Our aim is a volume per atom of 11.21 Å³ for ZrHf2TiO8 (I-4), within 0.03 Å³, by choosing the biaxial strain in the (100) plane. We find the right setting through r2SCAN+D3(BJ) calculations done with the unnamed code. We are restricted here to a fixed set of settings, namely -2.4, -1.2, 0, +1.2 and +2.4 %.

Our starting point is 0 %. There the result is 10.86 Å³.

We know that stretching a crystal usually gives it more volume. With the current value too low, this points to +2.4 % as the next setting, and the run there gives 11.19 Å³. This is within the tolerance, so the search ends here.